This record addresses the following question: at which biaxial strain in the (001) plane does the band gap of Ba2YInSe5 (Cmc2_1) reach 1.03 eV, within 0.01 eV? The answer is determined by calculations with PBEsol in VASP. Results exist for the settings 0, +1.5, +3 and +4.5 % only. Intermediate settings were not computed.

The run at 0 %, the first of the series, gives 1.07 eV. The search began at the end of the range of settings. That result exceeded the target, which leaves settings in only one direction. Accordingly, +3 % followed, with a result of 0.96 eV.

From the last two points, a linear estimate puts the target at roughly +1.1 %. The nearest setting is +1.5 %, where the result is 1.02 eV. As the result falls within the tolerance, the search is complete.

The table below summarises the runs described above, listed in the sequence in which they were made.

| strain (%) | band gap (eV) |
|---|---|
| 0 | 1.07 |
| 3 | 0.96 |
| 1.5 | 1.02 |